Looking through crystals that contain tin for a set value of volume per atom

Our target is a volume per atom of 28.3 Å³, within 0.9 Å³, among 17 crystals that contain tin. The volume per atom is calculated one crystal at a time with PBEsol in CP2K. For each candidate we already know the mean atomic mass, shown in the table below.

```
candidate	mean atomic mass (u)
SnTe (R3m)	123.16
ZnIn2SnO6 (P-6m2)	50.97
Si3Sn2Pb2C3 (R3m)	77.21
GeSnTe2 (R-3m)	111.63
Ba2TiSnO6 (P4mm)	53.72
Ge2SnPb (Pmm2)	117.79
GeSnPb2 (P-4m2)	151.44
LaPtSn (P-62m)	150.90
SiSn7 (P3m1)	107.38
SiGeSn2 (Pmm2)	84.53
Ge3Sn2C7 (P3m1)	44.95
WSnSe5 (I4mm)	99.63
Sn2Pb3O7 (I4/mmm)	80.92
TiSn (P6_3/mmc)	83.29
YVNi2Sn2 (R3m)	82.44
CuAu3Sn4 (P2/m)	141.16
ZnAg2SnTe4 (I-42m)	113.78
```

We can use a trend from earlier results. For crystals that contain tin, the volume per atom is mostly larger where the mean atomic mass is higher.

Starting with Ba2TiSnO6, we get 13.9 Å³.

Since the result is below the target, we pick SiSn7, with a higher mean atomic mass of 107.38 u. Result: 34.6 Å³.

The last two results, joined by a straight line, suggest a mean atomic mass of about 91.05 u. Nearest among the rest is SiGeSn2 with 84.53 u, and it comes out at 28.7 Å³.

That is within the tolerance, so the search is over.